### Which of the films with (001) faces reaches the wanted ionisation energy

The aim is to find, among 8 films with (001) faces, one with an ionisation energy of 6.460 eV, within 0.100 eV. Candidates are calculated one after another with PBE in SIESTA. Relaxation of the structures was done earlier, using r2SCAN.

Known values of the band gap, from earlier calculations, are listed for each candidate below.

```
candidate    crystal structure    film  band gap (eV)
RbBSe3(001)             P2_1/c   8.9 Å            1.7
ZrO2(001)               P2_1/c   7.8 Å            3.8
HfTiO4(001)               C2/m  19.6 Å            3.2
NaBrO3(001)              P2_13  13.3 Å            4.4
MoPbO4(001)             I4_1/a   6.0 Å            3.1
ZrHfO4(001)            P-42_1m  12.9 Å            3.5
BiS2(001)                 C2/m  22.0 Å            1.2
ZrTiO4(001)               P2_1  10.3 Å            2.7
```

For films with (001) faces, earlier results show that the ionisation energy is mostly higher where the band gap is larger. This helps in choosing which candidate to try.

1. For a start, BiS2(001) is taken. Its ionisation energy is 4.969 eV.
2. The value lies below the target, so the next candidate needs a larger band gap. ZrTiO4(001), with 2.7 eV, gives 4.119 eV.
3. For ZrTiO4(001) the value went the wrong way, contrary to the rule of thumb. The band gap alone does not decide the outcome, and the search continues. Since the value is too low, NaBrO3(001) is chosen next for its larger band gap, 4.4 eV. It gives 6.518 eV.

This crystal is the one that was looked for, and the search ends after three runs.